### Finding the right pressure for a chosen volume per atom in Cd5HgTe6 (C2/m)

At which pressure does the volume per atom of Cd5HgTe6 (C2/m) reach 27.85 Å³, within 0.20 Å³? Calculations with PET-MAD-S 1.6 in UPET can answer this. Runs were possible at a fixed set of settings only. These were 0, 1, 2, 3 and 4 GPa.

A first calculation at 1 GPa gives 28.48 Å³. The search tries 3 GPa next and gets 26.82 Å³. The reason for this choice is simple. The value was too high, and pressure lowers the volume per atom. A linear estimate from the last two results points to about 1.8 GPa. We run the closest setting, 2 GPa, and get 27.74 Å³. That meets the target of 27.85 Å³, so the search is over.